Adjustment of strain along [0001] under uniaxial stress to set the mean nearest-neighbour distance of B5As2P3 (R3m)

At which strain along [0001] under uniaxial stress does the mean nearest-neighbour distance of B5As2P3 (R3m) come to 1.948 Å, within 0.003 Å? Runs with PBEsol in VASP were made to find out. No runs were possible between or beyond the listed settings, which were -3, -1.5, 0, +1.5 and +3 %.

The search began at 0 %, which gave 1.973 Å.

Because stretching a crystal usually moves its atoms apart and the value so far was too high, the setting −3 % was tried next. It gave 1.947 Å.

With this the target was reached within the tolerance. The search took two runs in total.

Interpolating between the runs gave about −2.88 % for exactly 1.948 Å.